## Finding a crystal with a chosen mean nearest-neighbour distance among crystals that contain cadmium

The goal is to find which of 15 crystals that contain cadmium has a mean nearest-neighbour distance of 2.607 Å, within 0.020 Å. The mean nearest-neighbour distance is calculated with r2SCAN+D4 in VASP 6.6.1, one candidate at a time. The mean atomic mass does not need to be calculated. The table lists it for every candidate.

```
candidate           mean atomic mass (u)
Be4CdSe2S3 (R3m)                   40.26
MgCd2Se3 (P3m1)                    81.01
CdHg4S5 (I-4m2)                   107.51
CaCdI4 (P2/m)                     110.01
MgCd2S3 (P3m1)                     57.55
MgCdTe2 (P-4m2)                    97.98
CdZnS2 (P3m1)                      60.48
CdHgSeS (R3m)                     106.01
CdS (wurtzite)                     72.23
ZnCdSeS (R3m)                      72.21
Mg3CdTe3S (Pmm2)                   75.02
Cd3Bi2S2Cl8 (C2/m)                 73.53
MgCdO2 (P3m1)                      42.18
Mg3Cd3Te5Se (Cm)                   93.93
Mg4CdSe2S3 (R3m)                   46.38
```

Among crystals that contain cadmium, a higher mean atomic mass mostly goes with a larger mean nearest-neighbour distance. This is known from earlier results. It helps us choose the next candidate.

I started with ZnCdSeS. The calculation gives 2.405 Å. The value lies below the target. A crystal with a higher mean atomic mass is therefore next. This is Mg3Cd3Te5Se, at 93.93 u. The result is 2.714 Å. The last two results define a straight line. On this line, the target lies at a mean atomic mass of about 86.41 u. The next candidate is MgCd2Se3, with 81.01 u. It gives 2.605 Å. The result lies within the tolerance. This crystal is the answer, found after three runs.